# Target volume per atom for GaN (wurtzite): search over pressure

The question for GaN (wurtzite) is which pressure gives a volume per atom of 10.7 Å³ within 0.1 Å³. Runs with PET-OMAD-S in UPET settle it. Runs are possible only at 0, 4, 8 and 12 GPa, so the answer is limited to these settings.

At 0 GPa, the first result is 11.4 Å³. The value so far is too high. Since pressure lowers the volume per atom, the next run moves to 8 GPa. It gives 10.9 Å³.

A straight line through the last two runs reaches the target at about 11.2 GPa. The nearest available setting is 12 GPa, which gives 10.7 Å³. With this, the target is met and the search is complete.